To find the crystal among 11 films with (100) faces whose ionisation energy is 2.7 eV, within 0.1 eV, the candidates were calculated one by one with VASP at the PBEsol level. The following table summarises the band gap of each candidate as known from earlier calculations.

| candidate | crystal structure | film | band gap (eV) |
|---|---|---|---|
| MgHg4S5(100) | I-4m2 | 4.1 Å | 1.353 |
| ZnO(100) | – | 11 Å, Zn at the surface | 0.961 |
| SrHf2PbO6(100) | I-42m | 8.6 Å | 2.916 |
| Al2InSb3(100) | I-4m2 | 4.4 Å | 1.173 |
| LiLaSb2(100) | P4/nmm | 6.5 Å | 0.454 |
| ZnCl2(100) | Pna2_1 | 6.4 Å | 4.397 |
| Ag5Br2Cl3(100) | Immm | 7.8 Å | 0.973 |
| Ca2Sb(100) | I4/mmm | 4.7 Å | 0.403 |
| InB2P3(100) | Imm2 | 3.4 Å | 1.479 |
| NaZnAs(100) | P4/nmm | 4.1 Å | 0.485 |
| Zn3Hg2Te5(100) | I-4m2 | 6.6 Å | 0.972 |

Previous results for films with (100) faces reveal a tendency for a larger band gap to accompany a higher ionisation energy, and the candidates were chosen with this in mind.

1. The search begins with ZnO(100), for which the calculation gives 5.7 eV.
2. As this is too high, a crystal with a smaller band gap was needed, so Ca2Sb(100) (band gap of 0.403 eV) came next and gave 2.8 eV.

This is close enough to the target of 2.7 eV, so this crystal is the one that was sought, found after two runs.